**Adjustment of share of Pb replaced by Al to reach the required density of Pb (fcc)**

At which share of Pb replaced by Al does the density of Pb (fcc) come to 3.0 g/cm³, within 0.4 g/cm³? Calculations with PET-OMAD-S in UPET answer this. Calculations can be carried out for 0, 25, 50, 75 and 100 % only, and at no other setting.

At 0 %, the first result is 11.4 g/cm³.

The first run used an end setting of the range and the result was too high. Only settings on one side remain. The next run uses 50 %, which gives 8.1 g/cm³.

The last step went in the right direction but not far enough. The next run is at 75 %, further on. It gives 5.9 g/cm³.

Continuing in the same direction, the run at 100 % gives 2.8 g/cm³.

This is within tolerance of the target, and the search ends.

For reference, interpolating between runs gives about 98.4 % for exactly 3.0 g/cm³.